# Tuning the density of ZnS (P3m1) by biaxial strain in the (0001) plane

This search seeks the biaxial strain in the (0001) plane for which ZnS (P3m1) has a density of 4.178 g/cm³, with a tolerance of 0.006 g/cm³. Each run is a Stillinger-Weber calculation performed in LAMMPS. Calculations are available only at the following settings: -3, -2, -1 and 0 %.

A first calculation is made at 0 % and returns 4.097 g/cm³. The result up to this point is too low. Given that stretching a crystal usually lowers its density, the setting -2 % is examined next. It gives 4.162 g/cm³. The direction of the last step was correct, but its size was insufficient. At -3 %, further along, the result is 4.190 g/cm³. The adjacent settings -3 % and -2 % enclose the target of 4.178 g/cm³ between their results, and no further setting lies between them. Neither result is within the tolerance. The closest result is that of -3 %, 4.190 g/cm³, and a straight line between the two reaches the target near -2.6 %.